**Searching films that contain indium for a target work function**

The aim is to find a crystal among 9 films that contain indium whose work function is 4.04 eV, accurate to 0.02 eV. Candidates are run one at a time with PBEsol in GPAW 26.7.0. Earlier calculations provide the mean nearest-neighbour distance for every candidate, shown here.

<table>
<tr><th>candidate</th><th>crystal structure</th><th>film</th><th>mean nearest-neighbour distance (Å)</th></tr>
<tr><td>MnInNi2(110)</td><td>Heusler</td><td>4.2 Å</td><td>2.470</td></tr>
<tr><td>InCu2Au2Sn(001)</td><td>–</td><td>13 Å, In at the surface</td><td>2.693</td></tr>
<tr><td>Sc2In(10-10)</td><td>P6_3/mmc</td><td>4.3 Å</td><td>2.915</td></tr>
<tr><td>YIn3(111)</td><td>Cu3Au type</td><td>7.9 Å</td><td>3.153</td></tr>
<tr><td>InSn(010)</td><td>C2/m</td><td>8.5 Å</td><td>3.216</td></tr>
<tr><td>ScInCu2(110)</td><td>Heusler</td><td>8.9 Å</td><td>2.702</td></tr>
<tr><td>In2WMoAs2(100)</td><td>C2/m</td><td>9.3 Å</td><td>2.660</td></tr>
<tr><td>In2Te5(100)</td><td>I4/m</td><td>4.0 Å</td><td>2.815</td></tr>
<tr><td>InMo3Se3(0001)</td><td>P6_3/m</td><td>11.2 Å</td><td>2.644</td></tr>
</table>

The choice is guided by earlier results for films that contain indium, in which candidates with a larger mean nearest-neighbour distance mostly have a smaller work function. A first calculation, for In2Te5(100), yields a work function of 5.57 eV. Too high, then, so we look for a larger mean nearest-neighbour distance and pick InSn(010) (3.216 Å). The result is 4.04 eV. The result meets the target of 4.04 eV, so this is the crystal we wanted.